## Sb (R-3m): finding the strain along [1-100] under uniaxial stress that gives the wanted transverse strain

The transverse strain of Sb (R-3m) should come to -0.175 % (tolerance 0.040 %). The strain along [1-100] under uniaxial stress is varied, and each setting is calculated with PBE+D3(BJ) in VASP 6.6.1. The available settings are -1, -0.5, +0.5 and +1 %, and no others can be run.

At -0.5 % the result is 0.180 %.

Current value too high. As a crystal that is stretched in one direction usually shrinks across it, +0.5 % is the setting to try now. It gives -0.184 %.

Target reached, and the search ends after two runs.